## The biaxial strain in the (001) plane at which YMnCo (Imma) reaches a set in-plane stress

The task is to find the biaxial strain in the (001) plane at which the in-plane stress of YMnCo (Imma) reaches -2.6 GPa, within 0.3 GPa. Calculations with PBEsol in the unnamed plane-wave code answer this. Calculations are available only at -2, -1, +1 and +2 %.

A first calculation at +1 % yields 1.4 GPa. A result that is too high calls for a change of setting. The change is chosen because more stretching needs more tensile stress. -2 % is taken next. It yields -2.8 GPa. This value is close enough to the target. The search is complete.